Screening films with (100) faces for a given electron affinity

The question is which of 10 films with (100) faces has an electron affinity of 4.8 eV, within 0.1 eV. The electron affinity was calculated for one candidate at a time, with PBEsol in the unnamed plane-wave code.

Listed here is the band gap of each candidate, as obtained in earlier calculations.

| candidate | crystal structure | film | band gap (eV) |
|---|---|---|---|
| ZrSO(100) | P4/nmm | 10.7 Å | 1.424 |
| AlGa2N3(100) | Imm2 | 7.9 Å | 1.786 |
| Ra4Ba6Sr5S15(100) | – | 11 Å, Ra at the surface | 1.724 |
| SrCu2SiS4(100) | I-42m | 12.3 Å | 1.550 |
| K2Na3Cl5(100) | I4/mmm | 8.4 Å | 4.348 |
| Zn2GeSnAs4(100) | I-4 | 5.7 Å | 0.164 |
| TaBO4(100) | I4_1/amd | 9.3 Å | 2.998 |
| HfO2(100) | Pca2_1 | 10.5 Å | 4.096 |
| Cd2SiSnP4(100) | I-4 | 11.5 Å | 0.870 |
| LuCrO3(100) | Pnma | 8.2 Å | 0.390 |

Among films with (100) faces, a larger band gap has generally gone together with a smaller electron affinity in earlier results. The selection here is guided accordingly. The calculation for AlGa2N3(100), the first candidate, gives 3.9 eV. The value is too low. Moving to a smaller band gap, the next candidate was LuCrO3(100), with 0.390 eV, and it gave 3.6 eV. The result for LuCrO3(100) moved away from the target, against the rule of thumb, so the band gap is evidently not all that counts. Since the result is below the target, I chose a crystal with a smaller band gap, namely Zn2GeSnAs4(100) (0.164 eV), which gave 4.8 eV. The result agrees with 4.8 eV, which identifies this crystal as the one sought.